Which share of Al replaced by Ga gives Al2Ru (Fddd) a density of 6.27 g/cm³? A result within 0.20 g/cm³ counts as a hit. Runs are made with r2SCAN in VASP. Only a fixed set of settings is available. These are 0, 25, 50, 75 and 100 %.

We start at 100 %. The result is 9.50 g/cm³. The first run sits at one end of the available settings. Its value is too high. Settings on one side remain to be tried. Next comes 75 %, with a result of 8.73 g/cm³. The step went in the right direction. It was not large enough. At 50 % we get 7.94 g/cm³. We moved toward the target but did not reach it. We continue to 25 %. This gives 7.10 g/cm³. Draw a straight line through the last two results. It meets the target near 0 %. The closest setting we can use is 0 %, which gives 6.25 g/cm³. The result agrees with 6.27 g/cm³ within the tolerance. The search ends after five runs.